Which of the crystals of space group Cm has the wanted Debye temperature?

Among 12 crystals of space group Cm, we want one whose Debye temperature is 191.4 K, within 10.0 K. The Debye temperature comes from MACE-MPA-0 calculations in MACE 0.3.16, one crystal at a time. We already know the volume per atom of every candidate from earlier calculations:

```
candidate      volume per atom (Å³)
Al8In2As5P5                    23.0
Si2GeSnC                       18.4
In12BiSb4AsP6                  30.9
Ta5WN3                         13.4
In2Ni3Au2                      17.1
Cu2HgSnSeS3                    22.8
YGa5N6                         12.6
AlIn2As2P                      26.3
Cs4TeSe5                       41.9
Li3AlGaInO6                     9.7
BiSb3Te4Se2                    33.5
Lu2NbAlO7                      14.4
```

This rule holds for crystals of space group Cm in earlier results: if the volume per atom is larger, the Debye temperature is mostly lower. It guides the search.

First we calculate Ta5WN3. Its Debye temperature is 373.7 K. Too high. We move to a larger volume per atom and choose AlIn2As2P, whose volume per atom is 26.3 Å³. The result is 273.9 K. A straight line through the last two results puts the target at a volume per atom of about 37.0 Å³. Of the crystals left, BiSb3Te4Se2 comes nearest, with 33.5 Å³. It gives 130.9 K. From the last two points, a straight line suggests a volume per atom near 30.5 Å³. We take In12BiSb4AsP6, which has 30.9 Å³. The result is 194.6 K. The search ends here, after four runs. This is the crystal we looked for.